For LiC (Immm), the pressure is varied until the density comes to 1.48 g/cm³ within 0.01 g/cm³, with each run calculated by PBE+D3 in SIESTA 5.4.2. The available settings are 0, 2, 4 and 8 GPa, and runs at settings in between are not possible.

Starting at 0 GPa, the calculation gives 1.36 g/cm³.

At present the value is too low. Physics tells us that pressure raises the density, so 4 GPa comes next. Its result is 1.48 g/cm³. This lies within the tolerance, so the search ends here.